Which of 13 crystals that contain rubidium had a band gap of 6.322 eV, within 0.300 eV? The band gap was calculated for one candidate at a time with PBEsol in FLEUR. The atomic positions and cells came from an earlier relaxation with r2SCAN.

The mean atomic mass was already known for every candidate, as the table below lists.

```
candidate	mean atomic mass (u)
RbLi2Sb (Heusler)	55
RbCl (rock salt)	60
RbAgCl2 (P-3m1)	66
RbKCa2F6 (Fm-3m)	32
Rb2ZrCl6 (Fm-3m)	53
Rb2TeCl6 (Fm-3m)	57
RbBiF4 (R-3m)	62
RbBi2 (cubic Laves)	168
Rb2KAlF6 (Fm-3m)	35
RbHgBr3 (cubic perovskite)	105
RbScO2 (P6_3/mmc)	41
Rb2S (antifluorite)	68
Rb2TeBr6 (Fm-3m)	86
```

This rule held for crystals that contain rubidium in earlier results: those with a higher mean atomic mass mostly had a smaller band gap. It shaped the order of the search. The calculation for Rb2ZrCl6, the first candidate, gave 3.510 eV. Too low, and the search moved to a lower mean atomic mass, choosing RbKCa2F6 (32 u), which gave 6.303 eV. This crystal met the target, and the search ended there.